Searching crystals that contain phosphorus for the desired effective hole mass

The aim here is to find which of 10 crystals that contain phosphorus has an effective hole mass of 2.60 mₑ within 0.01 mₑ, calculating the effective hole mass with r2SCAN in the unnamed plane-wave code for one candidate at a time. The table below lists the band gap of each candidate, as known from earlier calculations.

| candidate | structure | band gap (eV) |
|---|---|---|
| TaNbP2O10 | Pm | 2.37 |
| AlInP2 | I-42d | 2.00 |
| In4AsP3 | P3m1 | 0.74 |
| Al3Ga2InP6 | P3m1 | 1.50 |
| Zn3Si2GeP6 | C2 | 0.89 |
| AlGa4Sb3AsP | Cm | 0.81 |
| Mg3P2 | P-3m1 | 1.64 |
| Ga3B2P5 | R3m | 0.84 |
| Ga4In4As3P5 | Amm2 | 1.00 |
| AlGa2In3As3P3 | P31c | 0.63 |

Among crystals that contain phosphorus, a larger band gap has mostly gone along with a larger effective hole mass in earlier results, which served as a guide in this search. Ga3B2P5 is taken first, and its effective hole mass comes to 0.26 mₑ. As the result falls short of the target, AlInP2, with a larger band gap of 2.00 eV, is calculated next and gives 0.29 mₑ. The value is too low, which points to a crystal with a larger band gap, and TaNbP2O10, whose band gap is 2.37 eV, yields 2.60 mₑ. This is the crystal that was sought, and the search ends here.